# Progress on screening films that contain molybdenum by surface energy

We have 12 films that contain molybdenum and want one whose surface energy is 1.859 J/m², give or take 0.080 J/m². The surface energy is calculated with PBE in Quantum ESPRESSO 7.5, one candidate at a time. Earlier calculations already give the mean nearest-neighbour distance of each candidate, listed below.

| candidate | crystal structure | film | mean nearest-neighbour distance (Å) |
|---|---|---|---|
| WMo3N2(010) | Imm2 | 6.4 Å | 2.081 |
| MoN(11-20) | WC type | 5.7 Å | 2.089 |
| WMoC2(10-10) | P-3m1 | 7.6 Å | 2.141 |
| HfMoSi(001) | Pnma | 12.3 Å | 2.583 |
| WMo(100) | Cmmm | 9.5 Å | 2.661 |
| TiNb2MoN4(11-20) | P-6m2 | 5.8 Å | 2.057 |
| SrMoO4(001) | I4_1/a | 12.2 Å | 1.916 |
| W2MoN3(10-10) | P-62m | 12.9 Å | 2.149 |
| WMoN2(11-20) | P6_3/mmc | 7.2 Å | 2.108 |
| MoO2(001) | P4_2/mnm | 6.4 Å | 1.872 |
| TiMo4(110) | I4/m | 15.0 Å | 2.648 |
| TiNiWMo(110) | F-43m | 4.4 Å | 2.493 |

We lean on earlier results for films that contain molybdenum, in which a larger mean nearest-neighbour distance mostly goes together with a higher surface energy.

The search opens with HfMoSi(001). Its surface energy is 2.395 J/m². The result is above the target, so the next pick has a smaller mean nearest-neighbour distance. That is TiNiWMo(110), with 2.493 Å, and it gives 2.244 J/m². That is too high, so we moved to a crystal with a smaller mean nearest-neighbour distance: W2MoN3(10-10), at 2.149 Å. It gives 1.936 J/m². That matches the target of 1.859 J/m², so this crystal is our answer and the search is done.